Using MACE-MPA-0 in MACE, runs at several settings of strain along [11-20] under uniaxial stress are made until the volume per atom of GaInAsP (R3m) lies within 0.02 Å³ of 25.38 Å³. At settings other than -1.5, -0.75, 0, +0.75 and +1.5 %, no runs are possible.

Starting at +0.75 %, the result is 25.30 Å³.

So far the result is too low, and stretching a crystal usually gives it more volume. This points to +1.5 % as the next setting. It gives 25.37 Å³.

That result is close enough to the target of 25.38 Å³, and the search stops after two runs.